Calculations with SevenNet-0 in SevenNet were used to establish the share of Ti replaced by Cr at which Ti2CuS4 (spinel) attained a volume per atom of 17.091 Å³, with a tolerance of 0.040 Å³. The grid of settings comprised 0, 25, 50, 75 and 100 % only.

A first calculation was made at 75 % and gave 17.394 Å³. As the first result lay above the target and its dependence on the setting was not yet known, the next run was made at 100 %. This gave 17.082 Å³. The value was within the tolerance, and the search was complete after two runs. Interpolation between the runs placed exactly 17.091 Å³ at about 99.3 %.